This example shows how to search 12 crystals that contain cobalt for an elastic constant C44 of 48 GPa, to within 3 GPa, by calculating the elastic constant C44 of one candidate at a time with SevenNet-0 in SevenNet.

Earlier calculations give the volume per atom for every candidate, as shown here.

```
candidate     structure  volume per atom (Å³)
AlGaCoRu           P4mm                 12.84
CoNiPtSi6          P3m1                 14.05
Ta2Co            I4/mcm                 15.61
Co3Ni3Ru2          P4mm                 11.54
Fe5CoCuPt        P4/mmm                 12.36
Al5CoNi4         P4/mmm                 11.94
Hf2Co      antifluorite                 19.75
CoNiPd             P3m1                 12.65
In2Co            I4/mcm                 19.12
TiAlCoRu          F-43m                 13.42
CoNi2Pd          I4/mmm                 12.13
TaCo2Ag          P4/mmm                 13.87
```

A helpful pattern from earlier results on crystals that contain cobalt is that a larger volume per atom usually comes with a lower elastic constant C44. We follow it when choosing.

Our first calculation is for Hf2Co, and it gives 1 GPa.

Since the value is too low, we look for a smaller volume per atom. Ta2Co has 15.61 Å³, and its result is 38 GPa.

A linear estimate from the last two results suggests a volume per atom of about 14.49 Å³. Among those left, CoNiPtSi6 is nearest at 14.05 Å³. Its result is 15 GPa.

Against the rule of thumb, CoNiPtSi6 takes us further from the target. This shows that volume per atom is not the only thing that matters, but we continue. We are below the target, so we go to Co3Ni3Ru2, whose volume per atom is smaller at 11.54 Å³. This gives 85 GPa.

The last two results define a straight line that reaches the target at a volume per atom of about 12.87 Å³. AlGaCoRu, with 12.84 Å³, is the closest of the remaining crystals, and it gives 73 GPa.

That is too high, so we pick a crystal with a larger volume per atom: TaCo2Ag, whose volume per atom is 13.87 Å³. It gives 46 GPa.

That is close enough to the target of 48 GPa, so the search ends with this crystal.